**Locating a required minimum direct gap among crystals that contain germanium**

Problem: 12 crystals that contain germanium are candidates for a minimum direct gap of 3.35 eV, within 0.10 eV. We calculate them one by one with vdW-DF-cx in SIESTA.

Below, volume per atom for each candidate, taken from earlier calculations.

\begin{tabular}{lr}
\hline
candidate & volume per atom (Å³) \\
\hline
Ge4Se3S (Pm) & 22.5 \\
GeO2 (P4\_2/mnm) & 9.8 \\
Ca2GeO4 (I4/mmm) & 11.9 \\
SiGe (Pmma) & 22.0 \\
Sc2SiGeO7 (Cm) & 12.0 \\
Si3GeO8 (Pmmm) & 8.4 \\
GeSnTe2 (Cm) & 29.9 \\
In2Ge2O7 (C2/m) & 13.3 \\
Si7Ge (P-4m2) & 21.0 \\
ZrGeO4 (P-4m2) & 10.7 \\
GePbSeS (R3m) & 24.5 \\
SiGeO4 (P2\_1/c) & 8.8 \\
\hline
\end{tabular}

For crystals that contain germanium, earlier results show that those with a larger volume per atom mostly have a smaller minimum direct gap, so the choice follows volume per atom.

Candidate 1 is ZrGeO4, which gives 0.80 eV.

This is too low, so a crystal with a smaller volume per atom comes next: Si3GeO8, with a volume per atom of 8.4 Å³. It gives 3.40 eV.

The search ends here: this crystal is the one sought, after two runs.